### Selecting from crystals that contain cobalt by density of states near the Fermi level

The task is to find, among 15 crystals that contain cobalt, a crystal with a density of states near the Fermi level of 0.542 states/eV per atom, within 0.040 states/eV per atom. Each candidate is calculated in turn with PBE in SIESTA. Earlier work has given us the mean nearest-neighbour distance for all candidates, shown in the following table.

| candidate | structure | mean nearest-neighbour distance (Å) |
|---|---|---|
| MnCoNiPd | Pmmm | 2.6143 |
| CoPd3Ge2 | Amm2 | 2.5521 |
| LaCoO3 | Imma | 2.0478 |
| Co3Ni3Cu2 | P-4m2 | 2.4987 |
| Al3CoNiIr | P4mm | 2.5151 |
| Co3Ir | Cu3Au type | 2.5659 |
| Nb2AlCoS2 | Pm | 2.3569 |
| CdCoO2 | P-4m2 | 2.0304 |
| CoPtSi | half-Heusler | 2.3900 |
| V2Co3Cu3 | C2/m | 2.4428 |
| Co3Ag3Sn2 | Pmm2 | 2.6644 |
| TiAl2Co | Heusler | 2.6283 |
| Al2CoCu | Heusler | 2.5340 |
| CoPtSi4 | R-3m | 2.3498 |
| CoAg3 | R-3m | 2.7732 |

For crystals that contain cobalt, earlier results suggest a simple guide: a larger mean nearest-neighbour distance usually comes with a higher density of states near the Fermi level.

1. First up is MnCoNiPd. Its density of states near the Fermi level is 1.028 states/eV per atom.
2. That is too high, so the next candidate should have a smaller mean nearest-neighbour distance: CoPtSi4, with 2.3498 Å. It gives 0.201 states/eV per atom.
3. From a straight line through the last two points, the target should sit at a mean nearest-neighbour distance of about 2.4589 Å. V2Co3Cu3, at 2.4428 Å, is the closest one left and gives 0.670 states/eV per atom.
4. The last two results, joined by a straight line, call for a mean nearest-neighbour distance of about 2.4174 Å. We take CoPtSi, the nearest remaining match at 2.3900 Å, and get 0.556 states/eV per atom.

That meets the target of 0.542 states/eV per atom, and this crystal is the one we were after.